## Which of the crystals of 5 elements meets the band gap target

The question is which of 11 crystals of 5 elements reaches a band gap of 0.82 eV, within 0.05 eV. Candidates are calculated one after another using LDA in CP2K. Each candidate and its mean nearest-neighbour distance, computed earlier:

| candidate | mean nearest-neighbour distance (Å) |
|---|---|
| Ga4In2SbAs3P2 (P1) | 2.418 |
| YAl2Ga2InSb6 (Cm) | 2.665 |
| CuAgHgSnSe4 (I-4) | 2.450 |
| YMgGaSnN4 (Pm) | 2.027 |
| YAl2Ga2InAs6 (Cm) | 2.469 |
| AlGaIn2As3P (Cm) | 2.447 |
| YAl2Ga2InN6 (Cm) | 1.933 |
| YAl2Ga2InP6 (Cm) | 2.379 |
| AlGaIn3AsP4 (Cm) | 2.411 |
| GaGeSnSb3Te8 (Pm) | 2.905 |
| Ga4In4Bi3SbAs4 (R3m) | 2.545 |

Among crystals of 5 elements, a larger mean nearest-neighbour distance has mostly gone with a smaller band gap in earlier results, so that guides which candidate to try.

Starting with Ga4In2SbAs3P2: 0.22 eV. To raise the result, the next crystal has a smaller mean nearest-neighbour distance: YMgGaSnN4, at 2.027 Å. Its calculation gives 1.00 eV. The value lies above the target. A larger mean nearest-neighbour distance is called for, and YAl2Ga2InP6, at 2.379 Å, gives 1.16 eV. The result for YAl2Ga2InP6 moved away from the target, against the rule of thumb, so the mean nearest-neighbour distance is not all that counts. The search goes on. Since the value is too high, AlGaIn3AsP4 is tried next for its larger mean nearest-neighbour distance of 2.411 Å. It gives 0.82 eV. The search ends here, with this crystal as the answer.